## A search among films with (100) faces for a given ionisation energy

The question is which of 12 films with (100) faces has an ionisation energy of 5.91 eV, within 0.10 eV. The ionisation energy is calculated with HSEsol in VASP 6.6.1, one candidate at a time. All structures used here had previously been relaxed with PBEsol. Earlier calculations give the band gap of each candidate, as listed in the table below.

```
candidate         crystal structure                    film  band gap (eV)
NaZnP(100)                   P4/nmm                  10.0 Å            1.3
AlPS4(100)                      I-4                   8.3 Å            3.0
Ag2Se(100)               P2_12_12_1                   4.5 Å            2.1
Mg2Si2SO5(100)                    –  12 Å, S at the surface            3.7
Zn3Hg3Se4S2(100)                  –  11 Å, S at the surface            1.8
SnPb2S3(100)                   Immm                   8.3 Å            1.5
In2PN(100)                        –   8 Å, P at the surface            1.6
Al2O3(100)                     C2/m                  11.5 Å            6.1
HgCdTe2(100)                 Pmn2_1                   4.6 Å            2.6
HfO2(100)                         –   7 Å, O at the surface            5.3
SnO2(100)                    rutile                  11.9 Å            2.9
GaInP2(100)                  Pmn2_1                   4.0 Å            2.7
```

Earlier results for films with (100) faces show that those with a larger band gap mostly have a higher ionisation energy. The choice of candidate follows this rule. The search starts with SnPb2S3(100), which gives 4.88 eV. The result is too low, which points to a larger band gap. The next candidate is therefore HgCdTe2(100), with a band gap of 2.6 eV, and it gives 5.89 eV. This is the crystal in question, and no further candidates need be examined.